### Following the lattice parameter a of YCuO2 (R-3m) as the share of Y replaced by In changes, up to the target value

Here the task is to find which share of Y replaced by In gives YCuO2 (R-3m) a lattice parameter a of 3.458 Å, within 0.010 Å, and SevenNet-0+D3(BJ) calculations in SevenNet do the work. What we have to work with is a fixed set of settings, namely 0, 33.3, 66.7 and 100 %.

First we try 66.7 %. That gives 3.387 Å. That's below the target. Since one run can't tell us the direction, we add a run at 33.3 %, which gives 3.461 Å. This lands close enough to 3.458 Å, so we are done after two runs. Between the runs, an interpolation puts the exact value of 3.458 Å at about 34.7 %.